**Finding the pressure that gives BP (zinc blende) the wanted linear thermal expansion coefficient at 300 K**

Using PBEsol in VASP, I vary the pressure until the linear thermal expansion coefficient at 300 K of BP (zinc blende) is 2.24 ×10⁻⁶/K to within 0.07 ×10⁻⁶/K. For this, I am restricted to runs at 0, 5, 10 and 20 GPa.

The first run, at 10 GPa, gives 2.05 ×10⁻⁶/K. That is too low, and one run does not tell me which way to go, so I made a second run at 20 GPa. It gives 1.54 ×10⁻⁶/K. The linear estimate from the last two runs is about 6.3 GPa. I used 5 GPa, the closest setting, and got 2.40 ×10⁻⁶/K. The search ends here. 2.24 ×10⁻⁶/K lies between what 5 GPa and 10 GPa give, and there is nothing available between them. Both results are outside tolerance. Closest: 5 GPa, 2.40 ×10⁻⁶/K. Linear estimate for the target: about 7.3 GPa.